The question for Co3NiSi8 (C2/m) is at which biaxial strain in the (001) plane its strain normal to the plane reaches −0.704 %, within 0.100 %. I am answering it with PBEsol calculations in VASP. I have set up calculations at -1, -0.5, +0.5 and +1 % only. Settings between these values are not possible.

At −0.5 % I get 0.496 %. The value so far was too high. Since a crystal that is stretched in a plane usually gets thinner across it, I moved to +0.5 %, on the side this points to, and obtained −0.499 %.

I kept going in the same direction, to +1 %, since the last step was not large enough. This gave −0.993 %. The search stops here without success. Between the neighbouring settings +0.5 % and +1 %, the result passes the target of −0.704 %, but neither of them comes within the tolerance. Of the two, +0.5 % is closer, giving −0.499 %. Linear interpolation between their results puts the target at about +0.71 %.